The search covers 16 crystals of two elements. Minimum direct gap is calculated successively with PBE+D2 in Quantum ESPRESSO 7.5 until a value within 0.20 eV of 6.59 eV is found. Structure relaxation was carried out with PBEsol prior to the calculations reported here.

The following table lists the known mean atomic mass of each candidate.

```json
[
  {"candidate": "Ge3N4 (I-43d)", "mean atomic mass (u)": 39.13},
  {"candidate": "SiGe (Cm)", "mean atomic mass (u)": 50.36},
  {"candidate": "SiGe (zinc blende)", "mean atomic mass (u)": 50.36},
  {"candidate": "RuSi (P2_13)", "mean atomic mass (u)": 64.58},
  {"candidate": "SiO2 (P4_32_12)", "mean atomic mass (u)": 20.03},
  {"candidate": "AlP (wurtzite)", "mean atomic mass (u)": 28.98},
  {"candidate": "RuP2 (Pnnm)", "mean atomic mass (u)": 54.34},
  {"candidate": "LiCl (rock salt)", "mean atomic mass (u)": 21.20},
  {"candidate": "Si7Ge5 (P3m1)", "mean atomic mass (u)": 46.65},
  {"candidate": "ZnTe (zinc blende)", "mean atomic mass (u)": 96.49},
  {"candidate": "SiGe (Imm2)", "mean atomic mass (u)": 50.36},
  {"candidate": "CdTe (wurtzite)", "mean atomic mass (u)": 120.00},
  {"candidate": "Si5Ge (Imm2)", "mean atomic mass (u)": 35.51},
  {"candidate": "Ga2O3 (R-3c)", "mean atomic mass (u)": 37.49},
  {"candidate": "SiO2 (rutile)", "mean atomic mass (u)": 20.03},
  {"candidate": "ZnS (zinc blende)", "mean atomic mass (u)": 48.72}
]
```

The choice of the next candidate follows a trend seen in earlier results for crystals of two elements: a higher mean atomic mass mostly comes with a smaller minimum direct gap.

The search starts with ZnTe, which gives 1.32 eV.

The result falls short of the target. The next choice, LiCl, has a lower mean atomic mass of 21.20 u and gives 6.57 eV.

This is the crystal being searched for, and the search ends.